## Determination of the share of Sc replaced by Zr yielding a specified lattice parameter a for ScN (rock salt)

For ScN (rock salt), the share of Sc replaced by Zr that brings the lattice parameter a to 4.5149 Å within 0.0030 Å was sought through calculations with MACE-MPA-0 in MACE 0.3.16. Results can be obtained at 0, 12.5, 50, 75 and 100 %, and at no other settings.

A first run was made at 75 % and gave 4.5824 Å. The result exceeds the target. Since one run cannot indicate the direction, a further run was made at 50 %, which yielded 4.5544 Å. According to a straight line through the two latest results, the target lies at about 15 %. At 12.5 %, the nearest possible setting, 4.5232 Å was obtained. A straight line through the last two runs reaches the target at about 3 %. The nearest available setting, 0 %, gave 4.5163 Å. This lies within the tolerance, and the search was ended after four runs.